Calculations with PBE+D3(BJ) in VASP were used to find at which biaxial strain in the (0001) plane the maximum zone-centre phonon frequency without LO shift of WMoSe2S2 (P-6m2) came to 439.16 cm⁻¹, within 2.00 cm⁻¹. The settings open to the runs were limited to -3, -1.5, 0, +1.5 and +3 %.

At 0 %, the first result was 455.38 cm⁻¹. The value exceeded the target, and one run alone gave no direction. A run at −3 % followed and gave 469.08 cm⁻¹. From the last two runs, a linear estimate placed the target near +3.6 %. The closest setting that could be used was +3 %, where the value was 438.65 cm⁻¹. That value was close enough to 439.16 cm⁻¹, and the search stopped there, having taken three runs.